The question is which of 10 films that contain indium reaches a surface energy of 1.210 J/m², to within 0.030 J/m². Each candidate is calculated in turn using MACE-MPA-0 in MACE.

The mean nearest-neighbour distance of each candidate is known from earlier calculations and is listed in the table below.

```
candidate           crystal structure    film  mean nearest-neighbour distance (Å)
GaIn2Sb2As(010)                  Imm2  13.3 Å                                2.668
ScInO3(11-20)                     R3c   8.2 Å                                2.070
LiIn4Cu(100)                     I422   6.7 Å                                2.747
InS(010)                         Pnnm  16.0 Å                                2.547
In2Ni3Sb2(010)                     Cm   4.1 Å                                2.528
Al3In2Sb4As(11-20)                R3m   4.4 Å                                2.631
Ga2InSbAs2(11-20)                P3m1  10.7 Å                                2.530
ThInNi(10-10)                   P-62m  12.5 Å                                2.796
GaInTe2(11-20)                   R-3m   8.6 Å                                2.892
In2O3(11-20)                     R-3c  11.0 Å                                2.128
```

For films that contain indium, earlier results show that a larger mean nearest-neighbour distance mostly goes with a lower surface energy, and the choice of candidates followed this trend.

For the first candidate, In2Ni3Sb2(010), the result is 0.842 J/m².

This is too low, so a crystal with a smaller mean nearest-neighbour distance is next: In2O3(11-20), whose mean nearest-neighbour distance is 2.128 Å. It gives 1.223 J/m².

In2O3(11-20) meets the target with 1.223 J/m², after two runs.